### Finding the thickness of a film with (001) faces that gives VSi2 (Fddd) a chosen density of states near the Fermi level

The aim is to find the thickness of a film with (001) faces at which VSi2 (Fddd) has a density of states near the Fermi level of 1.05 states/eV per atom, within 0.02 states/eV per atom. The runs use LDA in CP2K. Calculations are available only at 6.2, 8.3, 10.4 and 12.5 Å.

The search starts at 12.5 Å. This gives 0.72 states/eV per atom. A result that is too low at an extreme setting leaves settings on one side only. The search therefore continued with 10.4 Å. This run gave 0.77 states/eV per atom. The last step went the right way but not far enough. The next run is at 8.3 Å, further on. It gives 0.85 states/eV per atom. The value moved toward the target but did not reach it. So 6.2 Å is tried next. It gives 1.05 states/eV per atom. The value is within the tolerance of the target, so the search stopped.

The table below lists all runs described above, in the order in which they were made.

```
thickness (Å)  DOS within 0.2 eV of the Fermi level (states/eV per atom)
12.5                                                                0.72
10.4                                                                0.77
8.3                                                                 0.85
6.2                                                                 1.05
```